The aim here is to find the biaxial strain in the (0001) plane for which GeBi4Te7 (P-3m1) has a band gap of 0.31 eV, to within 0.01 eV. Calculations were carried out with VASP at the rev-vdW-DF2 level. Runs are available at -1.5, 0, +1.5 and +3 % and at no other settings.

Starting at +3 %, we obtain 0.24 eV.

Since the first run was made at an extreme setting and the value obtained was too low, the remaining settings all lie on one side. Of these, +1.5 % is the next, and it gives 0.31 eV. This lies within the tolerance, and the search ends here.